Target: an effective electron mass of 0.068 mₑ, within 0.010 mₑ. Candidates: 14 crystals that contain cadmium. Each is calculated in turn with LDA in CP2K 2026.2.

Earlier calculations give the band gap of each candidate:

\begin{tabular}{lrr}
\hline
candidate & structure & band gap (eV) \\
\hline
MgZn2Cd3Te6 & P31m & 1.1 \\
Ga2CdS4 & spinel & 1.3 \\
MgCd4Te3Se2 & I-4m2 & 0.7 \\
ZnCd3Te2Se2 & Cm & 0.4 \\
Al2CdS4 & spinel & 2.5 \\
Zn2CdHgSeS3 & Pm & 0.4 \\
CdSiH2O4 & Pm & 2.3 \\
Mg2Zn2CdSe5 & I-4m2 & 1.3 \\
YInCdO4 & R3m & 1.0 \\
Mg2ZnCdSeS3 & Cm & 1.8 \\
Zn3CdHgS5 & R3m & 0.6 \\
MgCdSn2P4 & I-4 & 1.0 \\
MgCdSeS & Cm & 1.4 \\
Cd6Te5Se & Cm & 0.5 \\
\hline
\end{tabular}

Earlier results for crystals that contain cadmium show that those with a larger band gap mostly have a larger effective electron mass. This guides the choice of candidate.

For MgCdSn2P4, the first candidate, the effective electron mass comes out as 0.089 mₑ. Too high. Next comes MgCd4Te3Se2, with a smaller band gap of 0.7 eV. Result: 0.065 mₑ. That matches 0.068 mₑ within the tolerance. The search stops after two runs.